# Which strain along [001] under uniaxial stress gives the wanted mean nearest-neighbour distance for ZrN (rock salt)

At which strain along [001] under uniaxial stress does the mean nearest-neighbour distance of ZrN (rock salt) equal 2.23 Å, within 0.01 Å? Calculations with rSCAN in GPAW 26.7.0 settle it. The search is limited to -2.4, -1.6, -0.8 and 0 %. Runs cannot be made at any other setting.

First run: at −1.6 %, the value is 2.25 Å.
The value so far is too high. It is known that stretching a crystal usually moves its atoms apart. The next setting is therefore −2.4 %. It gives 2.23 Å.
This is within the tolerance. The search ends.